At which biaxial strain in the (10-10) plane does the volume per atom of GaIn2N3 (P-3m1) come to 11.76 Å³, within a tolerance of 0.02 Å³? Calculations with PET-OMAD-S, carried out in UPET, are used to answer this. Runs were possible at 0, +0.75, +1.5 and +2.25 % only, and the discussion below is confined to these settings.

The first calculation, at 0 %, gives 11.53 Å³. At +1.5 %, the calculation gives 11.75 Å³. This setting was selected because the preceding value was too low and because stretching a crystal usually gives it more volume. As this value is within the tolerance of the target, the search is concluded, having required two runs in total.